CaZn2Sb2 (P-3m1): setting the band gap by varying the biaxial strain in the (0001) plane

The aim is to find the biaxial strain in the (0001) plane that brings the band gap of CaZn2Sb2 (P-3m1) to 0.15 eV, with a tolerance of 0.01 eV. Runs were done with r2SCAN in GPAW. The available settings are limited to -1.5, -1, -0.5 and 0 %.

A first calculation was made at -0.5 %, giving 0.22 eV. As the result is too high and the direction is not yet clear from one point, -1 % was tried as well. This gives 0.29 eV. A straight line through the last two runs reaches the target at about 0.00 %. The nearest available setting is 0 %, which gives 0.15 eV. That lies within the tolerance, and no further runs were needed.